At which biaxial strain in the (100) plane does the density of Ta2O5 (C2/m) come to 5.472 g/cm³, within 0.010 g/cm³? This is determined with PET-OMat-S in UPET. No settings other than -1, 0, +1 and +2 % were considered in the runs.

The search is started at +1 %, which gives 5.547 g/cm³.

It is known that stretching a crystal usually lowers its density. As the current value is too high, +2 % is run next and gives 5.472 g/cm³. This is within the tolerance, and the search is ended.